Pressure needed for a given lattice parameter a in AlGaAsP (Pmc2_1)

Which pressure gives AlGaAsP (Pmc2_1) a lattice parameter a of 3.8897 Å, to within 0.0020 Å? CHGNet 0.3.0 runs in the chgnet package settle this. Only the settings 0, 0.5, 1, 1.5 and 2 GPa are available for runs.

The search starts at 0 GPa, which gives 3.9188 Å. The result so far is too high. As pressure usually shortens the lattice parameters, the search moves to 0.5 GPa, which yields 3.8997 Å.

The last step went the right way but not far enough. The next run, at 1.5 GPa, gives 3.8867 Å. With the target between the results at 0.5 GPa and 1.5 GPa, the next setting is 1 GPa, giving 3.8943 Å. The target 3.8897 Å lies between the results of the neighbouring settings 1 GPa and 1.5 GPa, yet both miss the tolerance. Closest: 1.5 GPa, giving 3.8867 Å. Linear interpolation puts the target at about 1.30 GPa.

Every run made so far is collected below, earliest first.

| pressure (GPa) | a (Å) |
|---|---|
| 0 | 3.9188 |
| 0.5 | 3.8997 |
| 1.5 | 3.8867 |
| 1 | 3.8943 |